Among 8 crystals that contain copper, which one has a density of states near the Fermi level of 0.27 states/eV per atom, to within 0.01 states/eV per atom? Each candidate is calculated in turn with HSE06, using VASP. From previous calculations we already know the mean nearest-neighbour distance of each candidate. These values are collected in the following table.

| candidate | structure | mean nearest-neighbour distance (Å) |
|---|---|---|
| MgCuSb | half-Heusler | 2.686 |
| CuAg | CsCl type | 2.684 |
| Al2Cu | I4/mmm | 2.646 |
| CuAu | CsCl type | 2.677 |
| Cu3Sn | Fm-3m | 2.658 |
| CuPd | CsCl type | 2.599 |
| Cu2Ge | antifluorite | 2.459 |
| Al2Cu | I4/mcm | 2.524 |

Earlier results for crystals that contain copper show that those with a larger mean nearest-neighbour distance mostly have a lower density of states near the Fermi level, and we use this to guide the choice.

1. We start with CuAu. Its density of states near the Fermi level is calculated to be 0.23 states/eV per atom.
2. To bring the value up, we pick a crystal with a smaller mean nearest-neighbour distance: Al2Cu (I4/mmm), at 2.646 Å. This gives 0.27 states/eV per atom.

This is the crystal we were looking for, so the search stops here.